My target is a strain normal to the plane of 0.177 % for TaO2F (P4_2/mmc), with a tolerance of 0.030 %. I vary the biaxial strain in the (001) plane and calculate each setting with PBE in VASP. I can only run calculations at the following settings: -3, -1.5, +1.5 and +3 %.

At -3 % I get 0.362 %.

The value so far was too high. Since a crystal that is stretched in a plane usually gets thinner across it, I moved to -1.5 %, on the side this points to, and obtained 0.176 %.

This meets the target within the tolerance, so I concluded the search after two runs.